At which biaxial strain in the (001) plane would the density of Y3AlO6 (Cm) come to 4.65 g/cm³, within 0.02 g/cm³? We answered this with PBEsol runs in VASP. Runs were possible only at -2.4, -1.2, 0, +1.2 and +2.4 %.

Starting at +1.2 %, we obtained 4.58 g/cm³. Because stretching a crystal usually lowers its density, and the value so far was too low, we moved to -1.2 %. It gave 4.74 g/cm³. From a straight line through the last two points, the target lay at about +0.1 %. The run at 0 %, the nearest setting, gave 4.66 g/cm³. It was within the tolerance, so the search stopped there.